Our target is a lattice parameter c of 3.0923 Å for RuB4 (Pnnm), with a tolerance of 0.0020 Å. The setting we vary is the pressure, and each run uses PBE in VASP. In this workflow the setting can take the values 0, 2, 4, 6 and 8 GPa and nothing in between.

At 0 GPa, the first calculation gives 3.1298 Å. The next run uses 4 GPa. It was chosen because the value so far is too high and because pressure usually shortens the lattice parameters. The result is 3.1051 Å.

From a straight line through the last two points, the target should lie near 6.1 GPa. The nearest setting we can use is 6 GPa, and it gives 3.0928 Å. That is close enough to 3.0923 Å to fall within the tolerance, and the search stops after three runs.